The question here is which of 12 crystals that contain zinc has an elastic constant C11 of 135 GPa, within 6 GPa. The elastic constant C11 is calculated for one candidate at a time with PET-OMAD-S in UPET. Each candidate's volume per atom has been calculated before, and the table below summarizes these results.

```
candidate	structure	volume per atom (Å³)
Zn2PI	P-6m2	20.500
ZnCuAgGeS4	I-4	19.480
Zn2CdSe3	I-4m2	24.179
ZnCdTe2	R3m	31.074
Zn3CuAg	P3m1	15.317
Zn6Te2SeS3	P3m1	22.569
ZnGeP2	I-42d	19.700
MgZn2N2	P-3m1	10.781
ZnCd2Se3	P3m1	26.168
Zn2Cd4Se3S3	P3m1	24.478
NbZn3	Cu3Au type	14.581
ZnTeO4	F-43m	27.119
```

Since, among crystals that contain zinc, the elastic constant C11 has mostly been lower where the volume per atom is larger, the workflow takes this into account when choosing the next candidate.

The first calculation, for ZnCd2Se3, yields 80 GPa.

This is too low, so the next candidate should have a smaller volume per atom. The choice is Zn2PI, whose volume per atom is 20.500 Å³, and it gives 51 GPa.

The result for Zn2PI moved away from the target, against the rule of thumb, which shows that volume per atom is not all that matters. The search continues. With the last result too low, NbZn3 is chosen next for its smaller volume per atom of 14.581 Å³. Its calculation gives 204 GPa.

The linear estimate from the last two results is a volume per atom of about 17.250 Å³. Among those left, Zn3CuAg lies closest (15.317 Å³) and gives 136 GPa.

This crystal is therefore the one the search was looking for, and the search ends after four runs.